Goal for AuBr (P4_2/ncm): find the biaxial strain in the (001) plane at which its minimum direct gap reaches 1.372 eV, within 0.010 eV. We calculate this with PBE+D3 in SIESTA 5.4.2. The available settings are limited to -2.4, -1.2, 0, +1.2 and +2.4 %, and the answer must be sought among these.

Run 1 at +1.2 % gives 1.506 eV. That is too high, and one run doesn't show which way to go, so we tried 0 % next. It gives 1.454 eV.

Going by a linear estimate, about -1.9 %. The nearest setting is -2.4 %, giving 1.335 eV. From a straight line through the two latest results, the target should be near -1.7 %. At -1.2 %, the closest option, the result is 1.397 eV. Neither -2.4 % nor -1.2 % gets within the tolerance of the target, although 1.372 eV lies between their results and the two settings are neighbours. The nearer one is -1.2 %, with 1.397 eV. A straight line through both results crosses 1.372 eV at about -1.7 %.